Biaxial strain in the (010) plane and the minimum direct gap of ScInCu2O4 (C2/m)

The task is to locate the biaxial strain in the (010) plane for which the minimum direct gap of ScInCu2O4 (C2/m) equals 1.39 eV, with a tolerance of 0.01 eV. All runs use r2SCAN in GPAW. Calculations are available only at 0, +1, +2 and +3 %, so the question can be answered only for these settings.

For the first run, at 0 %, the value obtained is 1.60 eV. Because the opening run at the extreme end of the range already produced a value above the target, the search could move in one direction only. At +1 % the result was 1.53 eV. From a straight line through the latest two points, the target is expected at about +3.0 %. The next run therefore uses +3 %, the closest available setting, and yields 1.39 eV. In total three runs were needed, as this result falls within the tolerance.